Screening crystals that contain hafnium for a target band gap

To find which of 10 crystals that contain hafnium reaches a band gap of 3.43 eV (within 0.10 eV), candidates were run one by one with LDA in GPAW. All geometries come from an earlier relaxation with PBE.

The mean atomic mass of every candidate is already known and is listed below.

```
candidate	structure	mean atomic mass (u)
HfVNiSi2	I-4m2	69
HfTi3Si4	Pmm2	54
HfTiO4	P-4m2	48
HfFe	WC type	117
ZrHf2SiO8	Amm2	50
KLaHf2O6	Amm2	63
ZrHf2TiO8	Amm2	52
HfZnIn2O6	R-3	57
Zr4Hf3Sn	Pmm2	127
SrHf2SnO6	P4/mmm	66
```

Guided by earlier results for crystals that contain hafnium, where a higher mean atomic mass mostly came with a smaller band gap, the search picks candidates accordingly.

Starting with HfTi3Si4 gives a band gap of 0.00 eV. Too low. Moving to a lower mean atomic mass, the next candidate is ZrHf2SiO8 (50 u), which gives 3.50 eV. The crystal meets the requirement, so no further candidates are checked. Total: two runs.